The aim was to find the biaxial strain in the (0001) plane at which the volume per atom of Zr2Al4C5 (R-3m) reached 12.21 Å³, within 0.03 Å³. Calculations with PET-MAD-S 1.6 in UPET were used to answer this. The set of settings at which runs could be made was restricted to -1.5, -0.75, 0, +0.75 and +1.5 %.

At -1.5 %, the first run gave 11.76 Å³.
Because stretching a crystal usually gives it more volume, a result that was too low indicated which side to search next. The workflow ran 0 % and obtained 12.06 Å³.
The last two runs, joined by a straight line, pointed to about +0.75 %. At +0.75 %, the closest available setting, the result was 12.20 Å³.
This met the tolerance, and no further runs were needed. In total, three runs were made.